Problem: which of 9 crystals that contain lithium has an electronic permittivity of 3.436, to within 0.100? We calculate the electronic permittivity with PBEsol in Quantum ESPRESSO, one candidate at a time. The minimum direct gap of every candidate is already known from previous calculations. The values are collected here:

| candidate | structure | minimum direct gap (eV) |
|---|---|---|
| CsLiSe | P4/nmm | 2.40 |
| LiGaC | half-Heusler | 1.92 |
| LiNbO3 | P4mm | 2.62 |
| NaLiCl2 | P4/mmm | 5.43 |
| LiGeBO4 | I-4 | 4.99 |
| Li6I3N | P-3m1 | 2.21 |
| Li8PtO6 | R-3 | 2.21 |
| LiC | Immm | 3.46 |
| LiInSe2 | Pna2_1 | 1.65 |

What we know from crystals that contain lithium is that a larger minimum direct gap tends to come with a lower electronic permittivity. The choice of candidates follows from this.

The first calculation, for Li6I3N, gives 4.750. That is too high, so the next candidate has a larger minimum direct gap: LiC, with 3.46 eV. It gives 3.421. That makes it the crystal we set out to find.